We now ask at which strain along [001] under uniaxial stress the minimum direct gap of ZnSiO3 (Ibam) reaches 3.48 eV, to within 0.01 eV, and we answer this with calculations using PBE in GPAW. In answering this, we are restricted to the settings at which a run can be made, namely -1.2, 0, +1.2 and +2.4 %.

Our first run is made at 0 % and returns 3.55 eV.

Since the result is too high and one point does not reveal the direction, we try +2.4 % next and obtain 3.48 eV. This meets the target of 3.48 eV within the tolerance, which brings the search to an end.